**Determination of the pressure at which GaN (P6_3/mmc) attains a specified mean nearest-neighbour distance**

The task is to find the pressure at which GaN (P6_3/mmc) has a mean nearest-neighbour distance of 1.8552 Å, to within 0.0008 Å. The answer is sought through rVV10 calculations in the unnamed plane-wave code. Only the settings 0, 1.5, 3, 4.5 and 6 GPa may be used for the runs.

Starting at 0 GPa, one obtains 1.8637 Å. The search has so far produced a value that is too high. Because pressure usually brings the atoms closer together, it proceeds to 3 GPa, where the result is 1.8550 Å. The result meets the target within the tolerance, and the search stops here, after two runs. An interpolation between the runs places the exact value of 1.8552 Å at about 2.93 GPa.